Progress on matching a set maximum gap near the Fermi level among silicon-doped crystals

The question for this part of the work was which of 9 silicon-doped crystals reaches a maximum gap near the Fermi level of 1.995 eV, within 0.060 eV. We answered it with r2SCAN+D3(BJ) calculations in the unnamed plane-wave code, one candidate after another.

As a starting point, the distance to the site's neighbours of each candidate, obtained in earlier calculations, is given in the table below.

| candidate | crystal structure | defect | mean distance to neighbours (Å) |
|---|---|---|---|
| YScInN3 | I4mm | Si-doped, cell of 30 atoms | 2.588 |
| AlGa5In2Se8 | P3m1 | Si-doped, cell of 64 atoms | 2.394 |
| GaB5As6 | Cm | Si-doped, cell of 36 atoms | 2.037 |
| In3CuP2Te2 | P-4m2 | Si-doped, cell of 32 atoms | 2.542 |
| AsPO4 | Pnma | Si-doped, cell of 48 atoms | 1.625 |
| Ta2O5 | Cmmm | Si-doped, cell of 28 atoms | 1.708 |
| Sb2S3 | Pnma | Si-doped, cell of 40 atoms | 2.158 |
| Ga3InTe2Se2 | P3m1 | Si-doped, cell of 32 atoms | 2.383 |
| BaHfN2 | P4/nmm | Si-doped, cell of 32 atoms | 2.528 |

Earlier results for silicon-doped crystals show that those with a larger distance to the site's neighbours mostly have a smaller maximum gap near the Fermi level, and this was used to guide the choice of candidates.

For Si-doped Ga3InTe2Se2, the first candidate, the maximum gap near the Fermi level turned out to be 0.627 eV. That was lower than wanted, so the search continued with Si-doped GaB5As6, which has a smaller distance to the site's neighbours at 2.037 Å. Its result was 0.478 eV. With Si-doped GaB5As6, the result moved away from the target instead of toward it, a reminder that the distance to the site's neighbours does not decide everything. The search continued. With the value below the target, we moved to Si-doped AsPO4, whose distance to the site's neighbours of 1.625 Å is smaller, and found 4.594 eV. Since the value lay above the target, the next candidate was Si-doped Ta2O5, which has a larger distance to the site's neighbours of 1.708 Å, and its calculation returned 1.977 eV. With this result the sought crystal had been found, and no further candidates were examined.